Searching among crystals that contain antimony for a wanted Debye temperature

The goal is to find which of 12 crystals that contain antimony has a Debye temperature of 298.5 K, within 7.0 K. The Debye temperature is calculated with PET-OMAD-S+D3(BJ) in UPET 0.3.1, one candidate at a time.

The mean atomic mass does not need to be calculated. The table lists it for every candidate.

| candidate | structure | mean atomic mass (u) |
|---|---|---|
| Ga7Sb2As5 | R3m | 79.01 |
| B5SbAs2P2 | I-4m2 | 38.76 |
| In2SbP | P3m1 | 95.59 |
| Al2InSb2As | I-4m2 | 81.20 |
| Al4SbAs3 | R3m | 56.81 |
| Ga4InSb5 | I-4m2 | 100.25 |
| AlIn2Sb3 | C222_1 | 103.65 |
| Al3SbP2 | P3m1 | 44.11 |
| In6Sb2As3P | P31m | 99.02 |
| In6SbAs3P2 | P31m | 91.45 |
| Al3GaSb2As2 | Pm | 68.00 |
| Al8Sb6AsP | Amm2 | 65.77 |

Among crystals that contain antimony, a higher mean atomic mass mostly goes with a lower Debye temperature. This is known from earlier results. It helps us choose the next candidate. I started with Al4SbAs3. The calculation gives 330.3 K. The last result is above the target. So I looked for a higher mean atomic mass. Al8Sb6AsP has a mean atomic mass of 65.77 u and gives 298.3 K. The search ends with Al8Sb6AsP. Its value of 298.3 K meets the target.